### Search among crystals of space group P4/mmm for a target formation energy

Among 12 crystals of space group P4/mmm, one with a formation energy of -0.463 eV/atom, within 0.100 eV/atom, is sought. The formation energy is calculated for one candidate after another with r2SCAN in VASP.

The mean nearest-neighbour distance of each candidate is known from earlier calculations and is listed below.

| candidate | mean nearest-neighbour distance (Å) |
|---|---|
| LuGa5Co | 2.57 |
| Sr2HfNbO6 | 2.20 |
| Cd2SeS | 2.79 |
| Al6CoPtIr4 | 2.57 |
| NaBiS2 | 2.77 |
| Rb2SnPbF6 | 2.54 |
| BaSr2Hf4PbO12 | 2.23 |
| BiSb | 3.17 |
| BaHfAl2O6 | 1.99 |
| Sc2GaAg | 2.94 |
| MnGa2 | 2.53 |
| BaAl2PbO6 | 2.05 |

For crystals of space group P4/mmm, a larger mean nearest-neighbour distance has mostly been found together with a higher formation energy. The next candidate is chosen on this basis.

For Rb2SnPbF6, taken first, the formation energy is found to be -2.609 eV/atom. The result falls short of the target, and a candidate with a larger mean nearest-neighbour distance is therefore chosen, namely BiSb (3.17 Å). It yields 0.080 eV/atom. From a linear estimate through the last two results, the target corresponds to a mean nearest-neighbour distance of about 3.04 Å. The closest remaining candidate is Sc2GaAg, with 2.94 Å, which yields -0.496 eV/atom. The target of -0.463 eV/atom is met by Sc2GaAg, with -0.496 eV/atom, after three runs.